### Determination of the share of Si replaced by Sn that yields a prescribed mean nearest-neighbour distance in Si3Ge3N8 (Pm)

The share of Si replaced by Sn at which the mean nearest-neighbour distance of Si3Ge3N8 (Pm) reaches 1.7967 Å, within 0.0070 Å, is sought here by calculations with PBEsol in the unnamed code. The settings considered here are restricted to 0, 33.3, 66.7 and 100 %.

The search is begun at 100 %, where 1.8944 Å is found.

Since the result at the outermost setting already exceeded the target, only settings on one side were left. The calculation was then repeated with 33.3 %, which gave 1.8004 Å.

The target is thus reached within the tolerance, and the search was completed after two runs.